The aim is a uniaxial stress of -8.3 GPa for Ba3ZrTi2O9 (Cmmm), within 0.8 GPa, by changing the strain along [100] under uniaxial stress. Each setting was calculated with rigid-ion Morse, using LAMMPS 22 Jul 2025. Keep in mind that we can only run the calculations at -3, -1.5, +1.5 and +3 %, so the answer has to be one of those settings.

I started at +3 %, which gives 7.2 GPa. The current result is too high, and more stretching needs more tensile stress. Putting those two together, the next setting to try was -1.5 %. It gave -4.0 GPa.

From the last two runs, a linear estimate gives about -3.2 %. Taking the nearest available setting, -3 %, the result is -8.4 GPa. That is within the tolerance, so the search stops here.